**Finding the share of Ga replaced by Al at which Ga5InN6 (Cm) reaches a target density**

Which share of Ga replaced by Al gives Ga5InN6 (Cm) a density of 5.91 g/cm³, within 0.10 g/cm³? Runs with PBEsol in VASP are carried out until this is settled. Calculations can be carried out only at the following settings: 0, 20, 60, 80 and 100 %.

At 0 %, the calculation yields 6.32 g/cm³. An initial value above the target, obtained at the limit of the range, left settings on only one side to try. Next was 60 %: 5.03 g/cm³. A linear estimate from the last two runs places the target near 19 %. We therefore run at 20 %, the closest setting available, and obtain 5.90 g/cm³. Since this is within the tolerance, the search is complete.